V6SiGe (Pm-3): adjusting strain along [001] under uniaxial stress to reach a required mean nearest-neighbour distance

We seek the strain along [001] under uniaxial stress for which the calculated mean nearest-neighbour distance of V6SiGe (Pm-3) equals 2.4033 Å within 0.0004 Å. All runs use SevenNet-l3i5 in SevenNet 0.13.0. The admissible settings are -2.4, -1.2, 0, +1.2 and +2.4 %, and no values between them are computed.

The first run, at 0 %, gives 2.4019 Å. Result so far: too low. Physical basis for the next step: stretching a crystal usually moves its atoms apart. Next setting: +2.4 %, giving 2.4032 Å. The target is reached within the tolerance after two runs, and the search ends here.